# Locating a wanted shear modulus among crystals of four elements

The shear modulus of 12 crystals of four elements is calculated one by one with MACE-MPA-0+D3(BJ) in MACE 0.3.16 until one comes within 3.0 GPa of 29.7 GPa. Earlier calculations provide the volume per atom for every candidate, as listed in the table.

| candidate | structure | volume per atom (Å³) |
|---|---|---|
| Ga5InTe5Se | Cm | 29.38 |
| Ba2SrSn3O9 | Cmmm | 14.11 |
| Bi3Sb3Te5Se4 | Cm | 30.63 |
| BaSrTeO | P4/mmm | 30.91 |
| BeCd3Se2S2 | Cmm2 | 23.43 |
| Sc3Zn2GaO8 | R-3m | 11.70 |
| Ga3In3Sb4P2 | Cm | 28.37 |
| BaSr2Hf3O9 | P-3m1 | 14.20 |
| Mg2Cd4SeS5 | P3m1 | 24.85 |
| SrCaHf2O6 | Cmmm | 13.35 |
| Y5Sc3In4N12 | I-4m2 | 13.14 |
| ZrHfSN2 | Cm | 13.87 |

Since earlier results for crystals of four elements show that those with a larger volume per atom mostly have a lower shear modulus, the volume per atom of each candidate offered a guide to where its shear modulus would lie. The first candidate is Y5Sc3In4N12, and its shear modulus comes out as 118.4 GPa. This is too high, so a crystal with a larger volume per atom is next: BaSrTeO, whose volume per atom is 30.91 Å³. It gives 27.6 GPa. This crystal is the one that was looked for, and the search ends after two runs.